## Screening crystals of two elements by density

There are 11 crystals of two elements to choose from. We want one whose density is 14.5 g/cm³, within 0.2 g/cm³, and we calculate one candidate at a time with MACE-MPA-0 in MACE 0.3.16. We start from what is known. The following table lists the mean atomic mass of each candidate.

| candidate | structure | mean atomic mass (u) |
|---|---|---|
| Cu3N | ReO3 type | 51.2 |
| ScNb | P-3m1 | 68.9 |
| Al3Rh | Cu3Au type | 46.0 |
| TiO2 | Pa-3 | 26.6 |
| Na3N | ReO3 type | 20.7 |
| TiO | C2/m | 31.9 |
| Sc5Sn3 | P6_3/mcm | 72.6 |
| Ni2Pd | Immm | 74.6 |
| WMo | R3 | 139.9 |
| NbC | rock salt | 52.5 |
| Ni3N | P6_322 | 47.5 |

In earlier results for crystals of two elements, crystals with a higher mean atomic mass mostly show a higher density. The choice of candidate follows this trend.

First in line is Na3N. The calculated density is 1.3 g/cm³. The value is below the target. We therefore choose WMo, which has a higher mean atomic mass of 139.9 u, and obtain 14.5 g/cm³. That value is near enough to the target, and we stop here with this crystal.